For Pb3Se2S (P-3m1), the biaxial strain in the (0001) plane is to be found at which the strain normal to the plane equals 1.70 % within 0.20 %. Runs are made with PET-MAD-S 1.6 in UPET. Runs are limited to the following settings: -1.5, -0.75, +0.75 and +1.5 %.

The initial run is carried out at +1.5 % and gives -1.79 %.

So far the value is too low. It is known that a crystal that is stretched in a plane usually gets thinner across it, and the search is therefore moved to -0.75 %, where 0.90 % results.

From a straight line through the two latest points, the target is expected at about -1.42 %. A run at -1.5 %, the nearest possible setting, gives 1.78 %.

Accordingly, -1.5 % is the setting sought, with a value of 1.78 %.